The aim is to find the biaxial strain in the (100) plane at which ZrHfTiSiO8 (P2) has a volume per atom of 12.10 Å³ (within 0.02 Å³), using PBEsol calculations carried out with GPAW. Only the settings -2, -1, 0, +1 and +2 % were accessible in the calculations.

Starting at 0 %, the calculation yields 11.95 Å³.

The value obtained so far is too low. Since stretching a crystal usually gives it more volume, the next run uses +2 %, which gives 12.14 Å³.

A run at +1 %, between 0 % and +2 %, whose results enclose the target, gives 12.04 Å³.

No available setting meets the target. Between the neighbouring settings +1 % and +2 % the results bracket 12.10 Å³, but both lie outside the tolerance. Linear interpolation gives about +1.6 % for the target, and the closest result is that of +2 %, at 12.14 Å³.